Search over biaxial strain in the (100) plane for a target density of NiPt (P4/mmm)

For NiPt (P4/mmm), the question is which biaxial strain in the (100) plane gives a density of 15.81 g/cm³ within 0.04 g/cm³. Each run is an HSE06 calculation in the unnamed code. Calculations are available only at -1.2, 0, +1.2 and +2.4 %.

A first calculation at 0 % yields 15.54 g/cm³. The last result is too low. As stretching a crystal usually lowers its density, the next candidate is -1.2 %, whose run gives 15.80 g/cm³. The result lies within the tolerance, and the search stops here.